# Reaching a chosen density in In4SiO8 (C2/m) by adjusting the pressure

Using Quantum ESPRESSO at the PBEsol level, we search for the pressure that brings the density of In4SiO8 (C2/m) to 6.39 g/cm³ within 0.02 g/cm³. Within this study, simulations are restricted to 0, 1.5, 3 and 4.5 GPa.

Initially, at 1.5 GPa, the value is 6.25 g/cm³. Because pressure raises the density, a result that is too low points to 3 GPa as the next setting. This run gives 6.36 g/cm³. Moving further in the same direction, we run at 4.5 GPa and obtain 6.45 g/cm³. The search ends without a match. Results for 3 GPa and 4.5 GPa, which are adjacent settings, bracket the target of 6.39 g/cm³, but both fall outside the tolerance. Of the two, 3 GPa comes closest at 6.36 g/cm³. Linear interpolation places the target near 3.5 GPa.